**Target elastic constant C44 of TaB2 (P6/mmm): scan over pressure**

The aim was to find the pressure at which the elastic constant C44 of TaB2 (P6/mmm) reached 235.92 GPa, within 1.00 GPa. This was answered with PBEsol calculations in VASP. No runs were possible between or beyond the listed settings, which were 0, 3, 6 and 9 GPa.

The run at 6 GPa came first and gave 244.53 GPa.

The value was too high. With only one run, the direction was unknown, so a second run followed at 3 GPa, giving 235.99 GPa. This was within the tolerance, and the search ended after two runs.